For MgZnSiO4 (Imma), we are looking for the strain along [010] under uniaxial stress that gives a volume per atom of 10.00 Å³ within 0.01 Å³. Each run is a MACE-MPA-0 calculation in MACE 0.3.16. The available settings are -2.4, -1.2, 0, +1.2 and +2.4 %, and nothing in between can be run.

Starting from 0 %, we get 9.95 Å³. Our current value is too low, and stretching a crystal usually gives it more volume. That tells us which side to search, so the next setting was +2.4 %, giving 10.05 Å³. Following a straight line through the last two runs, the target should be near +1.2 %. At +1.2 %, the nearest setting available, we get 10.00 Å³. This is close enough to the target of 10.00 Å³, and we stop after three runs.

The table below lists every run described above, in the order in which it was done.

```
strain (%),volume per atom (Å³)
0,9.95
2.4,10.05
1.2,10.00
```